The task is to find the thickness of a film with (10-10) faces that gives Nb2C (CdI2 type) a density of states near the Fermi level of 1.00 states/eV per atom. The result may differ from the target by 0.02 states/eV per atom. Each run uses PBEsol in CP2K. The geometries come from an earlier relaxation with PBE, a separate method. Runs can be carried out at 5.4, 8.1, 10.8 and 13.6 Å and at no other settings.

The first setting tried is 13.6 Å. The calculation gives 0.66 states/eV per atom. The first run was made at a setting at one end of the range, and its value was too low, so only settings on one side remain. The next run therefore uses 10.8 Å, which gives 0.69 states/eV per atom. The last step moved toward the target but fell short. So the next setting is 5.4 Å, further along. The result is 1.01 states/eV per atom. This is within the tolerance of the target. The search stops here.

The following table collects every run described so far. The rows follow the order of the calculations.

| thickness (Å) | DOS within 0.2 eV of the Fermi level (states/eV per atom) |
|---|---|
| 13.6 | 0.66 |
| 10.8 | 0.69 |
| 5.4 | 1.01 |